We looked for a crystal with an elastic constant C12 of 39 GPa, give or take 3 GPa, among 12 crystals of space group I-4m2. Candidates were calculated one by one with LDA in VASP.

Earlier calculations give the volume per atom of each candidate, listed below.

<table>
<tr><th>candidate</th><th>volume per atom (Å³)</th></tr>
<tr><td>TaSi2C3</td><td>11.44</td></tr>
<tr><td>TiSi2C3</td><td>11.02</td></tr>
<tr><td>In5SbAs2P2</td><td>27.54</td></tr>
<tr><td>Al2InP3</td><td>21.59</td></tr>
<tr><td>Al5SbAs2P2</td><td>22.64</td></tr>
<tr><td>YTaSi2O8</td><td>10.78</td></tr>
<tr><td>LuTaO4</td><td>13.69</td></tr>
<tr><td>ScTaO4</td><td>12.83</td></tr>
<tr><td>Ga5SbAs2P2</td><td>22.11</td></tr>
<tr><td>SnSiO4</td><td>11.01</td></tr>
<tr><td>GaB2PN2</td><td>9.35</td></tr>
<tr><td>Al3As2P</td><td>21.68</td></tr>
</table>

Among crystals of space group I-4m2, a larger volume per atom has mostly gone with a lower elastic constant C12 in earlier results, and the search uses that as a guide. First up is TaSi2C3. Its elastic constant C12 comes out at 78 GPa. That is too high, so next comes a crystal with a larger volume per atom: Al2InP3, at 21.59 Å³. It gives 38 GPa. So this is the crystal we were looking for.